The aim is to find, among 13 crystals that contain zirconium, one whose volume per atom equals 19.672 Å³ within 0.300 Å³. Candidates are calculated one at a time with PBE, using GPAW 26.7.0. For each candidate, the mean atomic mass is available in advance, as listed below.

```
candidate   structure  mean atomic mass (u)
Zr2SiGe          Pmmm                 70.79
Ba3Zr2TiO9      P-3m1                 52.42
ZrNiSi2        Pmn2_1                 51.52
Zr3Sn3N8         Imm2                 52.99
Zr3Si3N8         Imm2                 33.57
ZrWO4            P2/c                 56.51
ZrHfO4         P4/mmm                 55.62
ZrHf4GeO12       I222                 59.43
ZrBeSi       P6_3/mmc                 42.77
ZrNiCu          P-62m                 71.15
ZrCuPb       P6_3/mmc                120.66
ZrTiSn2O6         R3m                 47.25
Zr2HfSiO8       P-4m2                 43.08
```

Earlier results for crystals that contain zirconium link a higher mean atomic mass to a larger volume per atom in most cases, and the candidates are chosen accordingly.

1. The first candidate is ZrNiCu, with a calculated volume per atom of 15.101 Å³.
2. This is below the target, so a crystal with a higher mean atomic mass is next: ZrCuPb, with 120.66 u. It gives 19.787 Å³.

The search is thus complete after two runs, with this crystal as the result.